For GeSiC2 (P-6m2), I look for the pressure at which the volume per atom comes to 14.142 Å³, within 0.100 Å³, using PBE+D3(BJ) in Quantum ESPRESSO. The available runs cover 0, 2, 4 and 8 GPa, with nothing in between.

Starting at 0 GPa, I get a value of 14.854 Å³. The value so far is too high. Since pressure lowers the volume per atom, I move to 4 GPa, which gives 13.608 Å³. The linear estimate from the last two runs puts the target at about 2.3 GPa. At 2 GPa, the closest setting I can use, the value is 14.109 Å³. That is within the tolerance, and the search stops here.